**Tuning the Young's modulus of Sn3N4 (P6_3/m) by share of Sn replaced by Ge**

The aim is to find the share of Sn replaced by Ge that brings the Young's modulus of Sn3N4 (P6_3/m) to 149.32 GPa, to within 6.00 GPa. Calculations use PBEsol in the unnamed plane-wave code. The available settings are 0, 66.7, 83.3 and 100 %, and runs are limited to these.

Starting at 83.3 %, the calculation yields 169.26 GPa. This lies above the target. A second run at 0 % sets the direction and gives 86.29 GPa. Drawing a straight line through the last two points puts the target near 63 %. We run the closest available setting, 66.7 %, and get 146.79 GPa. The target of 149.32 GPa is thus met within the tolerance after three runs.